## B3BiO6 (C2): share of B replaced by Al needed for a chosen mean nearest-neighbour distance

The question is at which share of B replaced by Al the mean nearest-neighbour distance of B3BiO6 (C2) comes to 1.452 Å, within 0.010 Å. It is settled by PBEsol calculations run in Quantum ESPRESSO. The settings open to us are limited to 0, 33.3, 66.7 and 100 %.

Run one is at 66.7 % and gives 1.636 Å. The value is above the target. A single run says nothing about direction, so 0 % is tried as well and gives 1.451 Å. Close enough to 1.452 Å, and the search stops here. Between the runs, exactly 1.452 Å corresponds to about 0.4 %.